Among 9 crystals that contain phosphorus, we looked for a maximum zone-centre phonon frequency without LO shift of 1168.88 cm⁻¹, within 6.00 cm⁻¹. The maximum zone-centre phonon frequency without LO shift was computed with PET-OMat-S+D3(BJ) in UPET 0.3.1 for one candidate at a time. Earlier calculations provide the mean nearest-neighbour distance for all candidates. The table lists them.

| candidate | structure | mean nearest-neighbour distance (Å) |
|---|---|---|
| Al4Sb2AsP | I-42m | 2.47 |
| Ga12BiSb2As3P6 | P1 | 2.41 |
| Al6GaP7 | I-4m2 | 2.36 |
| Al2GaSbP2 | P3m1 | 2.40 |
| Al3SbAsP | Cm | 2.44 |
| GaIn4AsP4 | Cm | 2.49 |
| In8As5P3 | Pm | 2.59 |
| AlB3P2N2 | Imm2 | 1.70 |
| TaNbP2 | Pc | 2.51 |

Among crystals that contain phosphorus, a larger mean nearest-neighbour distance mostly goes with a lower maximum zone-centre phonon frequency without LO shift, according to earlier results. This trend guided the search.

The first calculation, for Ga12BiSb2As3P6, gives 351.56 cm⁻¹. The result falls short of the target. AlB3P2N2, with its smaller mean nearest-neighbour distance of 1.70 Å, gives 1166.38 cm⁻¹. The result lies within the tolerance. This crystal is the one sought for a target of 1168.88 cm⁻¹, found after two runs.